### Cd2SeS (R-3m): finding the biaxial strain in the (0001) plane that gives a chosen mean nearest-neighbour distance

I looked for the biaxial strain in the (0001) plane at which the mean nearest-neighbour distance of Cd2SeS (R-3m) hits 2.786 Å (tolerance 0.002 Å), using PBE in VASP. Runs are only available at -1.6, -0.8, 0, +0.8 and +1.6 %.

The first run, at +1.6 %, gives 2.811 Å. Stretching a crystal usually moves its atoms apart. With the current value too high, that points to +0.8 %, and the run there gives 2.802 Å. A straight line through the last two runs reaches the target at about -0.62 %. The nearest available setting is -0.8 %, which gives 2.785 Å. -0.8 % does it, with 2.785 Å against the target of 2.786 Å. Total: three runs.